At which biaxial strain in the (001) plane does the mean nearest-neighbour distance of NiGe (Pnma) come to 2.3612 Å, within 0.0010 Å? Calculations with vdW-DF-C09 in SIESTA are used to answer this. Only the settings 0, +1, +2 and +3 % were available for the runs.

With the setting at 0 %, the first result is 2.3421 Å. With the value too low, the choice of the next setting follows from the fact that stretching a crystal usually moves its atoms apart. It is +2 %, with a result of 2.3579 Å. Since the value moved toward the target without reaching it, the setting is pushed on to +3 %. The result is 2.3643 Å. Between +2 % and +3 %, two neighbouring settings, the result passes through 2.3612 Å, but neither one lies within the tolerance. The nearest result is 2.3643 Å for +3 %. A straight line between them would reach the target at roughly +2.5 %.